We want to find the strain along [100] under uniaxial stress at which Sr6SnPbO2 (P4/mmm) has a density of 5.74 g/cm³, give or take 0.01 g/cm³. The runs use LDA in VASP. The settings available for a run are -2, -1, 0, +1 and +2 %, and nothing in between.

The first run, at +2 %, gives 5.65 g/cm³. The current result is too low. It is known that stretching a crystal usually lowers its density, so the search continues with 0 %. This gives 5.71 g/cm³.

Going by a straight line through the two latest results, the target should be at roughly -1.0 %. So we take -1 %, the nearest available, and obtain 5.75 g/cm³. Since the value is within the tolerance, the workflow stops at this point.